Task: find the strain along [100] under uniaxial stress at which ZrSi2N4 (Pm) has a uniaxial stress of 2.16 GPa, within 0.20 GPa. The runs use PET-OMAD-S in UPET 0.3.1. Runs are possible only at -2, -1, +1 and +2 %.

Start at +1 %. The result is 1.19 GPa. The result is too low. Recall that more stretching needs more tensile stress. We therefore try +2 % and get 2.14 GPa. This meets the target 2.16 GPa. No further runs are needed.